This search looks for the pressure that gives C (diamond) an elastic constant C12 of 173.7 GPa, within 2.0 GPa. All runs use PBEsol in Quantum ESPRESSO. The available settings are 0, 3, 6, 9 and 12 GPa. No others can be run.

Starting point: 0 GPa. Result: 139.5 GPa. An extreme setting was used for the first run. The value it gave was too low. The search can only move one way from there. 3 GPa came next. It gave 148.2 GPa. A straight line through the last two runs reaches the target at about 11.8 GPa. The nearest available setting is 12 GPa. It gives 174.1 GPa. This lies within the tolerance. The search ends.